## Selecting from crystals of space group R3m by minimum direct gap

This record asks which of 13 crystals of space group R3m has a minimum direct gap of 4.65 eV, to within 0.10 eV. The minimum direct gap is calculated for one candidate at a time with HSE06 in VASP. The crystal structures had been relaxed beforehand with PBE, not with the method used for these calculations. The table below gives the known mean atomic mass for every candidate.

```
candidate   mean atomic mass (u)
Cu3AgSO                       58
AlInAsP                       62
Al4InP5                       38
AlGa2B2P5                     34
CaTiO3                        27
Cd5Te4S                      110
Mg2Zn3S5                      41
Al4SbAs3                      57
ScAgS2                        54
Mg4CdTe5                      85
Li2AlGaGe2                    43
GaInSbAs                      95
Mg2SeS                        40
```

Earlier work on crystals of space group R3m suggests that their mean atomic masses and minimum direct gaps mostly move in opposite directions, a higher mean atomic mass going with a smaller minimum direct gap. That guided the selection here.

First candidate: Al4SbAs3, 1.38 eV.

The value is below the target, so AlGa2B2P5 is chosen for its lower mean atomic mass of 34 u. Its result is 1.54 eV.

To bring the value up, a candidate with a lower mean atomic mass is needed. CaTiO3, whose mean atomic mass is 27 u, gives 4.59 eV.

The search ends with this crystal, whose result is within the tolerance.